The question is this. At which share of Sn replaced by Si does the lattice parameter a of GeSn (Pmma) reach 4.1285 Å, within 0.0200 Å? We answer it with calculations using r2SCAN in the unnamed plane-wave code. The available settings are limited to 0, 25, 50, 75 and 100 %. Other settings cannot be computed.

We start at 25 %. The result is 4.2281 Å. Too high. Since one run gives no direction, the next run is at 0 %, and it yields 4.3100 Å. A linear estimate from the last two runs puts the target at about 55 %. The closest setting we can use is 50 %, and it gives 4.1351 Å. We are now within the tolerance, and the search is complete.